The task is to find, among 13 crystals of space group C2/m that contain iron, a crystal whose density of states near the Fermi level is 1.25 states/eV per atom within 0.02 states/eV per atom. I run PBEsol in the unnamed plane-wave code for one candidate after another. From earlier calculations I already know the volume per atom of every candidate:

| candidate | volume per atom (Å³) |
|---|---|
| FePt | 13.4 |
| Fe2Co4Ni | 10.7 |
| Al5FeCu4 | 13.4 |
| Mn2Fe2Co | 10.7 |
| FeNi | 10.8 |
| Fe4Ni3 | 11.0 |
| FePd | 13.2 |
| FeNi7 | 10.5 |
| Fe4Ni | 10.9 |
| FeCo2Ni2 | 10.6 |
| Mn2Fe3 | 10.7 |
| Fe2Ni | 10.9 |
| FeCo3Si2 | 10.5 |

In earlier results for crystals of space group C2/m that contain iron, the volume per atom and the density of states near the Fermi level mostly move in opposite directions: a larger volume per atom usually means a lower density of states near the Fermi level. I let this guide the search. The first candidate is Fe4Ni, and its density of states near the Fermi level comes out as 1.13 states/eV per atom. This is too low, so I take a crystal with a smaller volume per atom next: FeNi7, whose volume per atom is 10.5 Å³. It gives 1.25 states/eV per atom. This is the crystal I was looking for, so the search ends after two runs.